## CsLuS2 (R-3m): matching a target lattice parameter a by adjusting the share of Lu replaced by La

For CsLuS2 (R-3m), we look for the share of Lu replaced by La at which the lattice parameter a comes to 3.9506 Å within 0.0200 Å. All runs use PBEsol and are done in the unnamed code. Runs can be done at 0, 33.3, 66.7 and 100 %, but not at any setting in between or beyond.

We start at 66.7 % and get 4.1734 Å.
That is too high, and one run does not show which way to go, so a second run is made at 100 %. It gives 4.2850 Å.
A straight line through the last two runs reaches the target at about 0 %. The nearest available setting is 0 %, which gives 3.9508 Å.
That falls close enough to 3.9506 Å, and the search is done.